Sought is a crystal among 9 crystals of space group Imm2 whose minimum direct gap lies within 0.1 eV of 0.5 eV. Calculations use HSE06 in PySCF, one candidate after another. The crystal structures were relaxed beforehand with another method, PBEsol.

The table gives the known mean atomic mass of the candidates:

```
candidate   mean atomic mass (u)
Ga2InP3                     57.9
SiGe                        50.4
SiGe4Sn                     72.9
SiGe2                       57.8
Ga2InAs3                    79.8
AlIn2SbP2                   73.4
AlIn2SbAs2                  88.0
Zn3TeSeS                    72.5
AlIn2As2P                   72.9
```

For crystals of space group Imm2, earlier results suggest that a higher mean atomic mass mostly comes with a smaller minimum direct gap. The candidates are picked with this in mind.

1. First comes AlIn2As2P. Its minimum direct gap is 1.2 eV.
2. Too high. Next is AlIn2SbAs2, chosen for its higher mean atomic mass of 88.0 u, and it gives 0.6 eV.

That matches the target of 0.5 eV, and the search stops after two runs.